We look for the pressure at which the density of In8As7P (I-42m) reaches 5.528 g/cm³ within 0.009 g/cm³, and answer this with PBEsol calculations in VASP. The available settings are 0, 0.5, 1 and 2 GPa, and no others.

The first run, at 0 GPa, gives 5.486 g/cm³. The current result is too low. It is known that pressure raises the density. The search accordingly steps to 1 GPa, where the value becomes 5.579 g/cm³.

A straight line through the two latest results crosses the target near 0.45 GPa. We therefore calculate at 0.5 GPa, the nearest setting, and get 5.533 g/cm³. The value falls within the tolerance, and the search concludes here.